Finding the biaxial strain in the (0001) plane that gives Mo4Te4Se3S (P3m1) the wanted volume per atom

The question here is at which biaxial strain in the (0001) plane the volume per atom of Mo4Te4Se3S (P3m1) reaches 21.686 Å³, within 0.050 Å³. Calculations with PBE+D3(BJ) in GPAW 26.7.0 are used to answer it. The available settings are limited to -1.6, -0.8, 0, +0.8 and +1.6 %, and no runs are possible between or beyond them.

The first run, at -1.6 %, gives 20.868 Å³.

With the result too low, the choice of the next setting follows from the fact that stretching a crystal usually gives it more volume. Running 0 % gives 21.413 Å³.

The straight line through the last two points crosses the target at about +0.80 %. Running at +0.8 %, the closest available setting, gives 21.677 Å³.

That is within the accepted range of the target, so the search finishes here.